The aim is to find the shear strain between [001] and [010] at which GaAl3As4 (Cm) has a band gap of 1.442 eV, within 0.008 eV. Method: r2SCAN in GPAW. Runs are possible only at the following settings: 0, +1.5, +3 and +4.5 %.

First run: 0 %, result 1.491 eV.

Starting at the extreme setting left a value that is too high. Every remaining setting lies on one side. The next run uses +1.5 % and gives 1.442 eV.

The result lies within the tolerance, so no further run is needed.